## Which of the crystals that contain selenium has the wanted band gap

Among 11 crystals that contain selenium, one is sought whose band gap lies within 0.200 eV of 4.575 eV. Candidates are calculated one after the other, using GLLB-SC in GPAW 26.7.0. The crystal structures had been relaxed with r2SCAN before these calculations. The table below gives the known mean atomic mass of every candidate.

```
candidate            mean atomic mass (u)
TlSe (I4/mcm)                      141.68
Mg3Zn3Cd2Se8 (Cmm2)                 70.35
Sr2SeS (P4/mmm)                     71.57
Zn6TeSe3S2 (P2)                     68.41
Al2Se3 (I4_1md)                     58.18
Ge4Te2SeS (C2/m)                    82.09
ZnGa2Se4 (I-4)                      74.39
Cd5PbSe4S2 (Cm)                     95.77
ZnCd3TeSe3 (Amm2)                   95.89
Mg2SeS (R-3m)                       39.91
Zn3CdTe3Se (R3m)                    96.29
```

Among crystals that contain selenium, those with a higher mean atomic mass mostly have a smaller band gap. The search uses this as a guide.

Starting with ZnCd3TeSe3 gives 1.306 eV. Below the target. The search turns to Al2Se3, whose mean atomic mass is 58.18 u, a lower value. Its result is 4.463 eV. That is close enough to 4.575 eV. This crystal is the one looked for.